This section asks what strain along [100] under uniaxial stress brings the uniaxial stress of GaAlP2 (P-4m2) to -1.56 GPa. A tolerance of 0.20 GPa applies, and the calculations use GFN1-xTB in tblite. No settings other than -1.5, -0.75, +0.75 and +1.5 % can be run.

The search begins at -0.75 %, which yields -0.79 GPa. So far the value is too high. The relevant fact is that more stretching needs more tensile stress. Accordingly, -1.5 % is tried next. Its result is -1.60 GPa.

The target is reached at -1.5 %, where the value is -1.60 GPa. Altogether two runs were made. Interpolation between the calculated points gives about -1.463 % for a value of exactly -1.56 GPa.